The task is to find the strain along [100] under uniaxial stress at which the mean nearest-neighbour distance of GaIn7Te4Se4 (Pm) reaches 2.690 Å, within 0.001 Å. Calculations with r2SCAN+D3(BJ) in VASP answer it. Settings are fixed in advance. They are -2, -1, 0, +1 and +2 %, and runs are possible at these only.

The opening run uses -1 %. It yields 2.679 Å. So far the result is too low. Since stretching a crystal usually moves its atoms apart, the search moves to 0 %. That run gives 2.682 Å. The last two runs suggest, on a straight line, a setting of about +2.7 %. The nearest available one is +2 %. At +2 %, the value is 2.690 Å. The target is met. The search ends here, after three runs.